Target: density of CdO (rock salt) equal to 7.91 g/cm³ (tolerance 0.01 g/cm³). Varied: biaxial strain in the (111) plane. Method: SevenNet-0, SevenNet. No runs are provided outside the set -1.5, -0.75, 0, +0.75 and +1.5 %.

The first run, at +0.75 %, gives 7.74 g/cm³. The current value is too low. Since stretching a crystal usually lowers its density, the next setting is -0.75 %, which gives 7.85 g/cm³. A linear estimate based on the last two runs gives -1.57 %. The closest available setting is -1.5 %. It yields 7.91 g/cm³. That lies within the tolerance, so no further runs are made.